I looked for a crystal among 9 crystals that contain palladium with a mean nearest-neighbour distance of 2.709 Å, within 0.030 Å, calculating the mean nearest-neighbour distance for one candidate at a time with PBEsol in VASP. Each candidate's mean atomic mass is known in advance, as shown in the table below.

```
candidate           structure  mean atomic mass (u)
FeNi6Pd                P4/mmm                  64.3
Zr3Cu3PdSi2             P-62m                  69.7
HgPd3                  I4/mmm                 130.0
Ag2Pd                    C2/m                 107.4
EuAl9CoPd               P-6m2                  46.7
CaPdH3       cubic perovskite                  29.9
YPd2Pb                Heusler                 127.2
CdPdO3                     Cc                  53.4
CoPdPtSi3                P4mm                  74.1
```

For crystals that contain palladium, earlier calculations show that the mean nearest-neighbour distance mostly rises with the mean atomic mass: a higher mean atomic mass usually comes with a larger mean nearest-neighbour distance. This guided my choice.

Starting with CaPdH3, I obtain 1.991 Å. Because this is too low, I picked YPd2Pb next, with a higher mean atomic mass (127.2 u). The calculation yields 2.937 Å. Linearly, the last two results suggest a mean atomic mass of roughly 103.7 u. The nearest remaining candidate, Ag2Pd (107.4 u), gives 2.793 Å. Since the result exceeds the target, the next candidate has a lower mean atomic mass. I took CoPdPtSi3 (74.1 u) and obtained 2.515 Å. The closest value I obtained was 2.793 Å, for Ag2Pd. Taken together with the rule used to guide the search, the results so far place the mean atomic mass of the wanted crystal between 74.1 u and 107.4 u. Because none of the remaining untried candidates lies in that window, the search ends here without a match.